# Searching crystals of three elements for a chosen volume per atom

This search goes through 13 crystals of three elements to find one with a volume per atom of 9.32 Å³, within 0.80 Å³. The volume per atom is calculated with LDA in the unnamed code, one candidate at a time.

We already know the mean atomic mass of all candidates. It is listed below.

```
candidate,structure,mean atomic mass (u)
CdAuSb,P4/nmm,144
Ta3V2N5,Amm2,71
BaTaS3,P6_3/mmc,83
Al2NiW,Heusler,74
Ti2NbN3,P-3m1,38
AlAgTe2,I-42d,98
SiPb2C,R3m,114
Zn5CdS6,P3m1,53
AlB2As3,P-6m2,46
Si2Sn3C,I-4m2,71
LiAuSb,P4_2/mmc,109
ZnFeTe2,R3m,94
GaInSb2,R3m,107
```

For crystals of three elements, earlier results show a common pattern: when the mean atomic mass is higher, the volume per atom is mostly larger as well. Let's use that to pick candidates.

Starting with SiPb2C, the calculation yields 22.91 Å³.

The value lies above the target. A crystal with a lower mean atomic mass is therefore next: Zn5CdS6, whose mean atomic mass is 53 u. It gives 19.39 Å³.

Because the result is too high, we choose Ti2NbN3, whose mean atomic mass of 38 u is lower. Its result is 9.50 Å³.

This is the crystal we were looking for, so the search is finished.